We have 10 crystals that contain selenium and want one whose bulk modulus is 49.2 GPa, plus or minus 1.0 GPa. One candidate at a time, we calculate it with MACE-MPA-0 in MACE. Earlier calculations give us the mean nearest-neighbour distance for each candidate. They are collected here:

```
candidate	mean nearest-neighbour distance (Å)
EuZn2SeC (P3m1)	2.31
Mg4BeSe5 (I-4)	2.44
Pb4Te2SeS (C2/m)	3.12
LaSeO (Cmce)	2.41
Cd3Se2S (I-4m2)	2.64
MgInAgSe3 (Cm)	2.60
MgZnCd2Se4 (Pm)	2.58
Zn6Se5S (C2/m)	2.61
HgSe (wurtzite)	2.72
Ge7TeSe6 (C2/m)	2.83
```

The choice is guided by earlier results for crystals that contain selenium, in which a larger mean nearest-neighbour distance mostly came with a lower bulk modulus.

First we calculate Zn6Se5S. The result is 71.9 GPa. The value is above the target, so we move to Ge7TeSe6, with its larger mean nearest-neighbour distance of 2.83 Å. It gives 60.8 GPa. If we draw a straight line through the last two points, the target sits at a mean nearest-neighbour distance near 3.06 Å. The closest remaining candidate is Pb4Te2SeS, at 3.12 Å, which gives 41.5 GPa. Think of it as an interval on the number line, from 2.83 Å to 3.12 Å. That's where the mean nearest-neighbour distance ought to be, given the results and the rule behind the search. Every untried candidate lies outside it. The nearest point we actually reached is Pb4Te2SeS, at 41.5 GPa, so the search ends there.